Here we search among 13 crystals that contain nitrogen for a crystal with a minimum direct gap of 0.406 eV, give or take 0.100 eV. Each candidate is calculated separately with r2SCAN in GPAW 26.7.0. Earlier calculations have already provided the mean nearest-neighbour distance for every candidate, as shown in the table below.

| candidate | structure | mean nearest-neighbour distance (Å) |
|---|---|---|
| Tl3Se3N | R3m | 2.4574 |
| ScAl2GaN4 | P-42m | 1.9408 |
| Sn3N4 | P6_3/m | 2.0244 |
| LuAl3N4 | P3m1 | 1.9230 |
| ScAlN2 | P-6m2 | 2.0339 |
| BN | wurtzite | 1.5599 |
| Al3InP3N | Pmm2 | 2.2478 |
| AgNO3 | R3m | 1.5324 |
| GaAlN2 | R3m | 1.9075 |
| YSc5N6 | P4/mmm | 2.2261 |
| BaGe6N8 | Imm2 | 1.8985 |
| Ba2AuN | R3m | 2.9447 |
| AlGa3P3N | R3m | 2.1479 |

We can let earlier results guide the search. Among crystals that contain nitrogen, those with a larger mean nearest-neighbour distance have mostly shown a smaller minimum direct gap.

To get started, we calculate Sn3N4 and obtain 0.558 eV.

The result is too high. Following our rule, we turn to AlGa3P3N, which has a larger mean nearest-neighbour distance of 2.1479 Å, and obtain 0.552 eV.

Since the result is too high, the next candidate should have a larger mean nearest-neighbour distance. YSc5N6, at 2.2261 Å, gives 0.318 eV.

YSc5N6 meets the target with 0.318 eV, so the search ends after three runs.